Calculations with PET-OMat-S in UPET 0.3.1 are run on one candidate at a time to find which of 9 crystals of space group P-6m2 that contain germanium has a longitudinal speed of sound of 3.568 km/s, within 0.080 km/s.

Earlier calculations give the following mean nearest-neighbour distance for each candidate.

```
candidate,mean nearest-neighbour distance (Å)
SrCdGe,2.9516
LaInGe,2.9258
MgNi4Ge,2.4028
Co3Ge2,2.3411
CdNi4Ge,2.4356
TaNi6Si3Ge3,2.4324
Ni3Ge2,2.3671
SiGe,2.4179
MgMn6Ge3Sn3,2.6384
```

Earlier results suggest that, within crystals of space group P-6m2 that contain germanium, the longitudinal speed of sound is mostly lower where the mean nearest-neighbour distance is larger. This informs the next choice. A first calculation, for SiGe, gives 6.101 km/s. The last result is too high, so a crystal with a larger mean nearest-neighbour distance comes next: SrCdGe, at 2.9516 Å. It gives 3.586 km/s. Close enough to 3.568 km/s, so this crystal is the one looked for.